Which of 10 crystals of space group I4/mmm that contain indium has a bulk modulus of 78 GPa, within 5 GPa? We answer this by calculating candidates one by one with PET-MAD-S 1.6 in UPET. We begin from the mean nearest-neighbour distance of each candidate, known from earlier calculations and shown in the table below.

```
candidate  mean nearest-neighbour distance (Å)
YSc2InAs4                               2.8187
Li2InPb                                 2.9702
Y2Al5In                                 3.0433
YSc2InN4                                2.3009
Y2Sc2InN5                               2.2532
Al3In                                   2.9508
YSc2InP4                                2.7349
Sc3In2N5                                2.2482
InCuSn                                  2.8102
Al2InN3                                 2.0078
```

For crystals of space group I4/mmm that contain indium, a larger mean nearest-neighbour distance mostly goes with a lower bulk modulus, as earlier results show. We use this to choose among the candidates.

Starting with Al2InN3, we obtain 246 GPa.

Since the result is too high, we move to Al3In, whose mean nearest-neighbour distance of 2.9508 Å is larger. Its result is 76 GPa.

The result agrees with 78 GPa within the tolerance, so this is the crystal that was sought.